**Determination of the pressure at which Ti2NbAlC2 (P3m1) attains a specified lattice parameter c**

The question considered is which pressure brings the lattice parameter c of Ti2NbAlC2 (P3m1) to 18.38 Å, with a tolerance of 0.02 Å. It is answered by PBE calculations in the unnamed code. Results exist for the settings 0, 3, 6, 9 and 12 GPa only. Intermediate settings were not computed.

At 12 GPa, the initial calculation yields 18.28 Å. As pressure usually shortens the lattice parameters, and the value obtained so far was too low, the search continued with 9 GPa. The result was 18.37 Å. This value lies within the tolerance of the target, and the search stops after two runs.